**Finding a crystal with a given mean nearest-neighbour distance among crystals that contain nickel**

We have 13 crystals that contain nickel. We look for one with a mean nearest-neighbour distance of 2.02 Å, within 0.02 Å. Each candidate is calculated separately with PBE, using GPAW. We start from the mean atomic mass, which is known for all candidates:

| candidate | mean atomic mass (u) |
|---|---|
| CoNi2S4 (spinel) | 43.51 |
| MnFe2Ni3 (P2/m) | 57.12 |
| GaFeNiPt (F-43m) | 94.84 |
| Fe3Co2Ni (P-3m1) | 57.35 |
| SrNi2As2 (I4/mmm) | 70.97 |
| CoNi2TeO6 (R3) | 39.99 |
| NiCuAg2Au4Sn4 (C2/m) | 133.39 |
| CoNiSi2 (Pmc2_1) | 43.45 |
| NiPt2IrSi4 (Pm) | 94.18 |
| Li6NiCl8 (Fm-3m) | 25.60 |
| NiCuPdSn (Pmn2_1) | 86.84 |
| Co2NiCu (P-6m2) | 60.03 |
| NiP2 (C2/c) | 40.21 |

Among crystals that contain nickel, a higher mean atomic mass mostly goes with a larger mean nearest-neighbour distance. This is known from earlier results, and it guides our choice.

Start with MnFe2Ni3. Its mean nearest-neighbour distance is 2.50 Å. The value is above the target. The next candidate should have a lower mean atomic mass. We take CoNi2TeO6, whose mean atomic mass is 39.99 u. The result is 2.01 Å. This matches the target of 2.02 Å, so this crystal is the answer.